This search looks for the pressure that brings the density of Al2Ga5SbAs6 (R3m) to 5.271 g/cm³ within 0.030 g/cm³, using VASP with PBEsol. Only the following settings are available for runs: 0, 2, 4, 6 and 8 GPa.

Our first setting is 0 GPa, which gives 4.887 g/cm³. So far the value is too low, and pressure raises the density. That points to 4 GPa as the next setting, and it gives 5.158 g/cm³. A linear estimate from the last two runs suggests 5.7 GPa. The nearest setting on offer is 6 GPa, and it gives 5.277 g/cm³. The result falls within the tolerance, which completes the search.